Candidates are drawn from 10 crystals of space group P-6m2, and for each in turn the elastic constant C12 is calculated with PET-OMAD-S+D3(BJ) in UPET 0.3.1. The aim is a value of 32.7 GPa, within 5.0 GPa. For each candidate, the formation energy has already been calculated. The values are as follows.

```
candidate    formation energy (eV/atom)
Al2SeS                          -0.7388
Ca2BrCl3                        -2.2813
WMo3S8                          -1.0758
NaTaSeS                         -1.1953
AlBAsN                          -0.1442
AlB5P6                           0.4140
AlGa3B4P4N4                     -0.1711
GaBAsN                           0.1838
NaVSeS                          -1.0865
WMoTe2S2                        -0.5107
```

Within crystals of space group P-6m2, earlier work shows that a higher elastic constant C12 is mostly found together with a higher formation energy, and candidates are chosen accordingly.

The first candidate is AlBAsN, with an elastic constant C12 of 165.7 GPa.

With the result above the target, Ca2BrCl3 follows, having a formation energy of -2.2813 eV/atom, which is lower. Its result is 34.0 GPa.

The result falls within the tolerance of the target, so this is the crystal being sought.